The task is to find the strain along [010] under uniaxial stress at which Na2Bi2SeS3 (Imm2) has a band gap of 0.621 eV, to within 0.020 eV. The calculations use PBE in VASP 6.6.1. The runs were limited to -3.6, -2.4, -1.2 and 0 %, and any answer has to be chosen from among these settings.

We begin at −2.4 %, where the calculation gives 0.662 eV. Since the result is too high and a single run gives no direction, the next calculation is at −1.2 %. The result is 0.753 eV. Since the last step led away from the target, we try the other side, at −3.6 %, where the value is 0.559 eV. Here the target falls in a gap. The results for the neighbouring settings −3.6 % and −2.4 % lie on either side of 0.621 eV, and neither is within the tolerance. The nearest is −2.4 %, which gives 0.662 eV. A linear estimate between the two places the target at roughly −2.9 %.